**Search among crystals of space group R-3m for a set basal-plane thermal expansion coefficient at 300 K**

Search among 15 crystals of space group R-3m for a basal-plane thermal expansion coefficient at 300 K of 9.02 ×10⁻⁶/K, tolerance 0.60 ×10⁻⁶/K. Method: PBEsol in VASP, one candidate per run. Bulk modulus for each candidate, known from earlier calculations:

| candidate | bulk modulus (GPa) |
|---|---|
| MgGeN2 | 199.2 |
| ScGaN2 | 219.1 |
| CoPdO2 | 233.3 |
| YTlS2 | 51.6 |
| GaSb | 49.8 |
| MgZnO2 | 173.2 |
| Li3Al2 | 39.9 |
| TaNbC2 | 332.3 |
| SrCN2 | 62.6 |
| NaHF2 | 34.8 |
| KBiS2 | 42.0 |
| NaInSe2 | 42.0 |
| LiInSe2 | 45.0 |
| RbScSe2 | 43.2 |
| ScGaIn2N4 | 196.1 |

Guide for the choice: among crystals of space group R-3m, a higher bulk modulus has mostly come with a smaller basal-plane thermal expansion coefficient at 300 K in earlier results.

Run 1 is ScGaIn2N4. The basal-plane thermal expansion coefficient at 300 K comes out at 12.15 ×10⁻⁶/K.

The result is above target. We move to a higher bulk modulus and pick CoPdO2 (233.3 GPa). Result: 6.94 ×10⁻⁶/K.

The last two results, on a straight line, point to a bulk modulus of about 218.4 GPa. ScGaN2 (219.1 GPa) is nearest and gives 9.36 ×10⁻⁶/K.

ScGaN2 gives 9.36 ×10⁻⁶/K. This is within tolerance. Done in three runs.